Problem: which of 13 crystals that contain iridium has an elastic constant C13 of 190.74 GPa, within 4.00 GPa? The elastic constant C13 is calculated with PET-OMat-S in UPET 0.3.1, one candidate at a time.

The table gives the volume per atom of the candidates, taken from earlier calculations.

| candidate | structure | volume per atom (Å³) |
|---|---|---|
| V2IrRuO6 | R3 | 10.703 |
| CoIrRuSi6 | I4mm | 14.585 |
| Ag2PtIr | P4/mmm | 16.291 |
| Ni2Ir2SiGe | P4mm | 13.073 |
| Be2AlGaIr4 | R-3m | 12.589 |
| FeNi3PtIr3 | P-4m2 | 12.964 |
| VIrSi | P-62m | 14.001 |
| Ti2Ta2NiIr5 | P4mm | 15.320 |
| KMnIrAs2 | I-4m2 | 21.645 |
| Ag4PtIr3 | P-6m2 | 16.038 |
| NiIr5 | P-6m2 | 14.048 |
| AlCuIrRu | P4mm | 13.459 |
| Ni2PtIrSi2 | P3m1 | 13.424 |

The choice is guided by earlier results for crystals that contain iridium: in these, a larger volume per atom mostly comes with a lower elastic constant C13. The search begins with Ag2PtIr, which gives 128.61 GPa. To raise the result, Be2AlGaIr4 is taken next, with a smaller volume per atom of 12.589 Å³. It gives 169.90 GPa. A straight line through the last two results puts the target at a volume per atom of about 10.721 Å³. Of the remaining candidates, V2IrRuO6 comes nearest (10.703 Å³). It gives 193.29 GPa. The result is within the tolerance, so this is the crystal that was looked for.